# Value of the biaxial strain in the (0001) plane for a chosen minimum direct gap in MoS2 (P6_3/mmc)

Which biaxial strain in the (0001) plane gives MoS2 (P6_3/mmc) a minimum direct gap of 2.5 eV, within 0.1 eV? Runs with HSE06@PBE in GPAW settle the question. Before these calculations, the structures had been relaxed with PBE+D3(BJ). Calculations are available only at the following settings: -3, -1.5, 0, +1.5 and +3 %.

At 0 %, the first run yields 2.3 eV.
Since the value is too low and its trend unknown, a second run is made at +1.5 %. It yields 2.2 eV.
A straight line through the last two runs reaches the target at about -3.0 %. The nearest available setting, -3 %, gives 2.7 eV.
A linear estimate from the last two runs points to about -1.2 %. The closest setting available is -1.5 %, which gives 2.5 eV.
At -1.5 %, the result of 2.5 eV meets the target. In all, four runs were made.